Search for the biaxial strain in the (10-10) plane that gives Mg2Zn3O5 (R3m) a target density

The biaxial strain in the (10-10) plane is to be found at which Mg2Zn3O5 (R3m) has a density of 4.64 g/cm³, within 0.01 g/cm³. Calculations are done with PBEsol in VASP 6.6.1. The available settings are limited to -3, -2, -1 and 0 %.

A first run at 0 % gives 4.55 g/cm³. The value so far is too low. Since stretching a crystal usually lowers its density, -1 % was run next. It gave 4.59 g/cm³. A linear estimate from the last two runs puts the target near -2.2 %. The closest setting available is -2 %, which gives 4.64 g/cm³. This is close enough to the target. The search was completed in three runs.